Calculations with PBEsol in VASP 6.6.1 were used to determine the biaxial strain in the (11-20) plane at which Gd2O3 (P-3m1) attains a strain normal to the plane of −1.6 %, within 0.2 %. Within this study, runs can be made at -1.6, -0.8, +0.8 and +1.6 % and at no other setting.

Starting from −0.8 %, we obtain 0.8 %. At this stage the result was too high. It is known that a crystal that is stretched in a plane usually gets thinner across it, so +0.8 % was chosen next, giving −0.8 %.

The linear estimate from the last two runs is about +1.60 %. Choosing the nearest setting, +1.6 %, gives −1.5 %. No further settings were tried, as this value falls within the tolerance. The search thus required three runs.